Which share of O replaced by S brings the mean nearest-neighbour distance of InAgO2 (R-3m) to 2.1143 Å? We accept results within 0.0200 Å. Each run is done with the unnamed code at the r2SCAN level. Only the settings 0, 25, 50, 75 and 100 % are available for runs.

We start at 25 %. The result is 2.1978 Å.

Too high so far. We do not yet know which way to move, so we test 0 %. This gives 2.1079 Å. The result falls within the tolerance. The search is done, with two runs in total.